The question is which of 11 crystals that contain titanium has a mean nearest-neighbour distance of 2.51 Å, within 0.03 Å. I calculated the mean nearest-neighbour distance for one candidate at a time, with MACE-MPA-0 in MACE. The mean atomic mass is already known for each candidate. Here it is:

```
candidate,structure,mean atomic mass (u)
Ti4TaNbAl9Mo,Pmmm,50.3
KLaTiRuO6,P4mm,42.3
TiNbO4,Imm2,34.1
TiVFe2,P4/mmm,52.6
ZrTiC2,P4/mmm,40.8
Ti2GeO6,C222,29.4
ZrTi2MoGe4,C2/m,71.7
TiAl2Co3,Pmma,46.4
Ti3MoGe4,R3,66.3
CaTi2PbO6,I-42m,43.9
ZrTiSe4,Cmmm,75.8
```

Earlier results tell us something about crystals that contain titanium. When the mean atomic mass is higher, the mean nearest-neighbour distance is mostly larger too. I relied on that. I started with CaTi2PbO6, which gives 2.10 Å. Too low, so I picked Ti3MoGe4, whose mean atomic mass is higher at 66.3 u. Its result is 2.60 Å. That is too high. So the next candidate has a lower mean atomic mass: TiVFe2, at 52.6 u. It gives 2.51 Å. This is the one. The search among the crystals stops here.